## Search over biaxial strain in the (001) plane for a target volume per atom of Si2GeN4 (Imma)

The task was to determine at which biaxial strain in the (001) plane Si2GeN4 (Imma) has a volume per atom of 9.314 Å³ to within 0.020 Å³. I answered it with GFN1-xTB runs in tblite 0.8.0. The available settings are limited to -0.8, 0, +0.8 and +1.6 %, and I have no runs at any other value.

At 0 %, the first result was 9.420 Å³. The last value was too high. Because stretching a crystal usually gives it more volume, I chose −0.8 % for the next run, and it gave 9.319 Å³. The result lies within the tolerance of the target, so no further runs are needed.